Which of 9 crystals of space group Pmmm has a mean nearest-neighbour distance of 2.8727 Å, within 0.0400 Å? To answer this, candidates are calculated one after another using LDA in CP2K 2026.2.

Each candidate's mean atomic mass is known beforehand and is given in the table below.

| candidate | mean atomic mass (u) |
|---|---|
| Cd2Hg2Te3Se | 136 |
| Cd4TeSe2S | 96 |
| Mg3HgF8 | 35 |
| Ge3SnS4 | 58 |
| Mg3ZnF8 | 24 |
| Mg2Co3Ni3C2 | 43 |
| CsKCa2Sb2 | 83 |
| Mg3CdF8 | 28 |
| Mg2Cd2Te3Se | 92 |

Among crystals of space group Pmmm, a higher mean atomic mass has mostly gone with a larger mean nearest-neighbour distance in earlier results. This trend is used to choose which candidate to try.

1. A first calculation, for Mg3HgF8, returns 2.0060 Å.
2. This is too low, so a crystal with a higher mean atomic mass comes next: Mg2Cd2Te3Se, whose mean atomic mass is 92 u. It gives 2.8706 Å.

With this the search is complete after two runs: this is the crystal required.